For Ti2NbRu4Mo (Pmmm), the volume per atom depends on the biaxial strain in the (100) plane. This search finds the biaxial strain in the (100) plane that gives a volume per atom of 14.802 Å³, within 0.020 Å³. The calculations are done with PBE in the unnamed plane-wave code. The available settings are limited to -3.6, -2.4, -1.2 and 0 %.

The starting setting is 0 %. The calculated value there is 14.993 Å³. The current value is too high. It is known that stretching a crystal usually gives it more volume. The search therefore moves to −1.2 %, which gives 14.796 Å³. The result matches the target of 14.802 Å³ within the tolerance. No further runs are needed. From the runs, the setting for exactly 14.802 Å³ is estimated at about −1.16 % by interpolation.